I look for the biaxial strain in the (100) plane at which the density of TiRu2Mo (P4/mmm) comes to 9.74 g/cm³, within 0.02 g/cm³, using PET-MAD-S 1.6 in UPET. Only the settings -1.6, -0.8, 0, +0.8 and +1.6 % can be calculated here.

The run at 0 % comes first and gives 9.84 g/cm³. Because stretching a crystal usually lowers its density and the current value is too high, the next setting to try is +1.6 %. It gives 9.64 g/cm³. A linear estimate gives about +0.80 %. The nearest setting to that is +0.8 %, where the result is 9.74 g/cm³. It meets the target of 9.74 g/cm³ within the tolerance, so I made no further runs.